### Searching crystals of space group P-3m1 for a given formation energy

One at a time, 8 crystals of space group P-3m1 are calculated with PBEsol in GPAW 26.7.0 until one has a formation energy of −0.505 eV/atom, within 0.100 eV/atom. The table lists the mean atomic mass of each candidate, which is already known.

| candidate | mean atomic mass (u) |
|---|---|
| Al3Pt2 | 94 |
| Zr7WN8 | 58 |
| CsRbCl2 | 72 |
| Rb4TiPtF12 | 45 |
| NbPb2SbTe6 | 139 |
| Ba3SrTa2O9 | 67 |
| LiIrS2 | 66 |
| Ba3SrNb2O9 | 55 |

Among crystals of space group P-3m1, a higher mean atomic mass has mostly gone with a higher formation energy in earlier results. The search uses this as a guide, within crystals of space group P-3m1.

For Ba3SrTa2O9, the first candidate, the formation energy is −3.035 eV/atom. Since the value is too low, NbPb2SbTe6 is chosen for its higher mean atomic mass of 139 u. Its result is 0.022 eV/atom. Too high. The next candidate should have a lower mean atomic mass, so Al3Pt2 (94 u) is tried. It gives −0.971 eV/atom. The search has come to an end with no match for −0.505 eV/atom. Judging by the results and the rule behind the search, the mean atomic mass ought to be between 94 u and 139 u. None of the untried candidates sits in that band. Of those tried, Al3Pt2 was nearest, with −0.971 eV/atom.